This section determines the biaxial strain in the (11-20) plane that gives LiTaO3 (R3c) a strain normal to the plane of -1.470 %, within 0.100 %, from LDA calculations in SIESTA 5.4.2. The available settings are limited to -2.4, -1.2, +1.2 and +2.4 %.

A first run at +1.2 % gives a value of -0.699 %. We know that a crystal that is stretched in a plane usually gets thinner across it. As the present value is too high, the search continues with +2.4 % and obtains -1.414 %. The result meets the target of -1.470 % within the tolerance, so the search stops after two runs.